To find a minimum direct gap of 2.1 eV, within 0.1 eV, among 13 crystals that contain tellurium, we evaluate the candidates one at a time with HSE06 in VASP 6.6.1. The following table reports the formation energy of each candidate as known from earlier calculations.

```
candidate           formation energy (eV/atom)
LaAuTe2 (Pnnm)                         -1.1594
LaBiTeO2 (I4mm)                        -2.0336
Li2GeTe3 (Imm2)                        -0.5969
Zn4BeTe2Se3 (Imm2)                     -0.7236
Ga2Cu2TeS3 (C2)                        -0.6087
SnPb4TeSe4 (R3m)                       -0.5379
GeTe2 (P4_12_12)                        0.0053
CdTe (P6_422)                          -0.4712
Ag2HgSiTe3S (Cm)                       -0.2522
MgAg2SiTe4 (I-4)                       -0.3930
Ag2GeTeS2 (Imm2)                       -0.2533
Li2Ga2TeO3 (C2)                        -1.6709
ZnCd4Te4Se (R3m)                       -0.6070
```

Among crystals that contain tellurium, a higher formation energy mostly goes with a smaller minimum direct gap, as earlier results show. The search uses this to pick candidates.

We begin with Ag2GeTeS2 and obtain 1.0 eV. The value lies below the target, and LaAuTe2, with a lower formation energy of -1.1594 eV/atom, comes next. The calculation yields 2.2 eV. The search therefore ends with this crystal, after two runs.